Using r2SCAN in VASP, we calculate the maximum gap near the Fermi level of 12 indium-doped crystals one by one until a value of 4.09 eV, within 0.20 eV, turns up. We start from the distance to the site's neighbours of each candidate, known from earlier calculations:

| candidate | crystal structure | defect | mean distance to neighbours (Å) |
|---|---|---|---|
| SiGe | P-6m2 | In-doped, cell of 36 atoms | 2.5505 |
| MgGeO3 | R-3 | In-doped, cell of 40 atoms | 2.2022 |
| Mg3Zn2CdO6 | P3m1 | In-doped, cell of 36 atoms | 2.1103 |
| Al3Ga2As5 | R3m | In-doped, cell of 30 atoms | 2.6047 |
| Si | P6_3/mmc | In-doped, cell of 36 atoms | 2.5343 |
| MgZnSe2 | I-42d | In-doped, cell of 32 atoms | 2.7439 |
| SiGe3O8 | C2 | In-doped, cell of 24 atoms | 2.0369 |
| SiGeSn2O8 | Cmmm | In-doped, cell of 48 atoms | 2.1264 |
| Mg2SiGeO6 | R3 | In-doped, cell of 40 atoms | 2.1072 |
| CaLiP | P-62m | In-doped, cell of 27 atoms | 3.1061 |
| SrSnB2O6 | R-3 | In-doped, cell of 40 atoms | 2.1469 |
| CdAs2 | I4_122 | In-doped, cell of 24 atoms | 2.7799 |

The choice is guided by earlier results for indium-doped crystals, where a larger distance to the site's neighbours mostly went along with a smaller maximum gap near the Fermi level.

1. The first candidate is In-doped SrSnB2O6, with a maximum gap near the Fermi level of 4.38 eV.
2. That result is too high, so a crystal with a larger distance to the site's neighbours comes next: In-doped Si, whose distance to the site's neighbours is 2.5343 Å. It gives 0.47 eV.
3. The linear estimate from the last two results points to a distance to the site's neighbours near 2.1756 Å. The nearest remaining crystal is In-doped MgGeO3 (2.2022 Å), which gives 4.01 eV.

This crystal meets the target, and the search ends after three runs.